Using r2SCAN+rVV10 in VASP 6.6.1, the density of states near the Fermi level is calculated for one candidate after another, in order to find which of 15 crystals that contain lead reaches 0.551 states/eV per atom within 0.020 states/eV per atom. Earlier calculations give the following values of mean nearest-neighbour distance for the candidates.

| candidate | structure | mean nearest-neighbour distance (Å) |
|---|---|---|
| RhPb | NiAs type | 2.745 |
| Na2LiPb | F-43m | 3.184 |
| Ge2SnPbTe5 | P3m1 | 2.935 |
| MgPbS2 | P-6m2 | 2.527 |
| GaPbTe | R-3m | 2.710 |
| Ge2Pb3C | I-4m2 | 2.561 |
| CdPbSe2 | P-6m2 | 2.700 |
| PbTe | CsCl type | 3.424 |
| GePbC2 | R3m | 2.050 |
| BaSrPb2O6 | P4mm | 2.285 |
| GePb | zinc blende | 2.733 |
| BaPbAsCl | Pmm2 | 2.999 |
| SnPb | rock salt | 3.123 |
| SiPbC2 | Pmm2 | 1.889 |
| SnPb | P3m1 | 3.047 |

Earlier results for crystals that contain lead show that those with a larger mean nearest-neighbour distance mostly have a higher density of states near the Fermi level. This guides the choice of candidates.

The first crystal calculated is BaSrPb2O6, with a result of 0.150 states/eV per atom. As the value falls short of the target, the next candidate should have a larger mean nearest-neighbour distance. This is PbTe, at 3.424 Å, which gives 0.537 states/eV per atom. As this agrees with the target value of 0.551 states/eV per atom within the tolerance, this crystal is the one sought.